Among 12 films with (11-20) faces, the search looks for one whose ionisation energy comes to 7.7 eV, give or take 0.1 eV, calculating candidates one by one with HSE06@PBE in GPAW. All values refer to crystal structures that were relaxed beforehand with PBE. Each candidate's band gap has been calculated before, and those values are collected below.

\begin{tabular}{lrrr}
\hline
candidate & crystal structure & film & band gap (eV) \\
\hline
NaBiSeS(11-20) & R3m & 6.2 Å & 1.389 \\
GaInP2(11-20) & P3m1 & 8.1 Å & 2.329 \\
GaAl3N4(11-20) & P3m1 & 6.3 Å & 3.679 \\
NaS(11-20) & P6\_3/mmc & 4.5 Å & 2.840 \\
Y2Te2O(11-20) & P-6m2 & 6.0 Å & 1.646 \\
CdZnS2(11-20) & P3m1 & 8.0 Å & 3.071 \\
ZnCdTe2(11-20) & R3m & 6.8 Å & 2.255 \\
CaCN2(11-20) & R-3m & 7.4 Å & 4.064 \\
YAlO3(11-20) & R-3c & 8.0 Å & 5.507 \\
MgBeO2(11-20) & P3m1 & 9.1 Å & 5.091 \\
Ga2PN(11-20) & – & 8 Å, N at the surface & 1.808 \\
GaInAsP(11-20) & P3m1 & 8.3 Å & 1.964 \\
\hline
\end{tabular}

The choice is guided by a trend seen in earlier results for films with (11-20) faces: those with a larger band gap mostly have a higher ionisation energy as well.

For NaBiSeS(11-20), the first crystal tried, the result is 5.2 eV. The value lies below the target. A larger band gap is needed, and YAlO3(11-20), with 5.507 eV, gives 7.7 eV. That falls inside the tolerance, so this is the crystal the search set out to find.